The aim was to find the share of Ge replaced by Si at which MgGeN2 (Pna2_1) attained a mean nearest-neighbour distance of 1.8981 Å within 0.0040 Å. Calculations were performed with LDA in VASP 6.6.1. Only the settings 0, 25, 50, 75 and 100 % were available for the calculations.

The starting point was 75 %, with a result of 1.8234 Å. As the value lay below the target and its dependence on the setting was not yet known, a second point at 25 % was calculated. It gave 1.8649 Å. The previous step moved toward the target without reaching it. A run further along, at 0 %, yielded 1.8993 Å. This value fell within the tolerance, so the search was concluded after three runs.

For reference, the complete set of runs is tabulated below in the order of execution.

```
share replaced (%),mean nearest-neighbour distance (Å)
75,1.8234
25,1.8649
0,1.8993
```